Our task is to find the biaxial strain in the (0001) plane that brings the in-plane stress of ScAl2InAs4 (P3m1) to −0.7 GPa, within 0.2 GPa. Each trial is a calculation with PET-OMAD-S, run in UPET 0.3.1. The available settings are limited to -1.5, -0.75, +0.75 and +1.5 %. Other settings cannot be computed.

At +1.5 %, the starting point, the value comes out as 1.5 GPa. Here the result is too high. Since more stretching needs more tensile stress, we can tell where to look rather than guess. The next run uses +0.75 %, and it yields 0.7 GPa.

The last two runs define a straight line. It meets the target at about −0.56 %, so we take the nearest setting, −0.75 %. The result is −0.8 GPa. This is within the tolerance of the target, so the search ends after three runs.